**Which of the crystals that contain vanadium has the target maximum instantaneous d-shell moment?**

Among 8 crystals that contain vanadium, we want one whose maximum instantaneous d-shell moment comes to 2.97 μB, within 0.06 μB. Calculations run one candidate at a time with PBEsol+DMFT in w2dynamics 1.1.5 on the bands of Quantum ESPRESSO 7.5. The crystal structures used here had been relaxed beforehand with HSE06. DMFT describes the paramagnet at 600 K. Below is the maximum lasting d-shell moment of each candidate, as found in earlier calculations.

```
candidate  structure  max. lasting moment of a d shell (μB)
V2CuO6           P-1                                  0.804
LiVO3            R-3                                  0.020
MgVO2           C2/m                                  2.884
Li3VTe4        P-43m                                  0.000
Mg4VO5          I4/m                                  2.921
V2Zn2O7         C2/m                                  0.000
MgVO3           Cmcm                                  1.011
VAg3Te4        P-43m                                  0.200
```

Past results for crystals that contain vanadium point the way: a larger maximum lasting d-shell moment has mostly come with a larger maximum instantaneous d-shell moment, and the choice follows from that.

Our first calculation is for Li3VTe4 and gives 1.78 μB.

Below the target. MgVO2 has a larger maximum lasting d-shell moment, 2.884 μB, and gives 2.96 μB.

So this is the one, and no further candidates need checking.